Our goal here: an in-plane stress of 3.20 GPa for Ru6SiGe2 (P-6), within 0.40 GPa, by choosing the right biaxial strain in the (0001) plane. All runs are done with PBEsol in VASP. Runs can only be done at the following settings: -1, -0.5, +0.5 and +1 %.

The first run, at -0.5 %, gives -2.12 GPa. The result so far is too low. Since more stretching needs more tensile stress, the next run uses +0.5 %, which gives 2.05 GPa. Fitting a straight line to the last two points gives about +0.78 %. The closest setting we can use is +1 %, with a result of 3.93 GPa. The target of 3.20 GPa lies between the results for the neighbouring settings +0.5 % and +1 %, but neither result is within the tolerance. The closer of the two is +1 %, with 3.93 GPa. A straight line between the two results reaches 3.20 GPa at about +0.81 %.